## Selecting from crystals of space group Imm2 by band gap on the k-point mesh

The task is to find, among 12 crystals of space group Imm2, a crystal whose band gap on the k-point mesh is 3.51 eV, with a tolerance of 0.10 eV. Each candidate is calculated in turn using PBE+U in VASP 6.6.1. Gaps under 0.1 eV are given as zero.

For each candidate, the formation energy is already known from previous calculations. These values are collected below.

| candidate | formation energy (eV/atom) |
|---|---|
| RbCrGaO4 | -2.089 |
| GdFe11W | -0.009 |
| Rb2Mn2Sb2O7 | -1.793 |
| EuGe6C8 | 0.667 |
| GdMn2Co9Ni | -0.019 |
| Sr4V2CO9 | -2.734 |
| VZnFe4O8 | -1.792 |
| CsZrFeO4 | -2.629 |
| La3EuAl14Rh2 | -0.532 |
| EuAl6InCu5 | -0.247 |
| BaAl4NiO8 | -3.013 |
| Cs2Co2P2O7 | -2.130 |

Among crystals of space group Imm2, a higher formation energy has mostly gone together with a smaller band gap on the k-point mesh in earlier results, and this is used to choose among the candidates. The first candidate is RbCrGaO4, whose band gap on the k-point mesh comes out as 1.57 eV. That is too low, so the next candidate is a crystal with a lower formation energy: BaAl4NiO8, whose formation energy is -3.013 eV/atom. It gives 3.46 eV. This crystal is therefore the one we were looking for, and no further candidates need checking.